Calculations with r2SCAN in the unnamed plane-wave code are used to determine the pressure at which the shortest interatomic distance of Si (diamond) equals 2.146 Å, within a tolerance of 0.020 Å. The setup permits calculations at -2, -1, 0, 0.3, 0.7, 1.5, 3, 5, 7, 7.5, 10, 15, 30, 50, 75 and 100 GPa, and no other values can be chosen.

Starting at 15 GPa, the value comes out as 2.265 Å. Because the current value is too high and pressure usually brings the atoms closer together, the setting is moved accordingly. The run at 50 GPa gives 2.141 Å. With this value the target of 2.146 Å is met within the tolerance, and the search is finished.